**Finding the strain along [100] under uniaxial stress at which YBiTeO2 (I4mm) reaches a chosen minimum direct gap**

At what strain along [100] under uniaxial stress does the minimum direct gap of YBiTeO2 (I4mm) come to 2.48 eV, within 0.02 eV? Calculations with GLLB-SC in GPAW 26.7.0 will settle this. Before these calculations, the structures had been relaxed with a different method, PBE+D3(BJ). The calculations are limited to a fixed set of settings, namely 0, +0.8, +1.6 and +2.4 %, and no values in between are available.

At 0 %, the starting point, the result is 2.62 eV. With the first run at one end of the range and its value too high, there is only one direction left to search. +1.6 % comes next and yields 2.36 eV.

Treating the last two runs as lying on a straight line, the target falls at about +0.86 %. At +0.8 %, the nearest available setting, we find 2.49 eV. That meets the tolerance, and we can stop after three runs.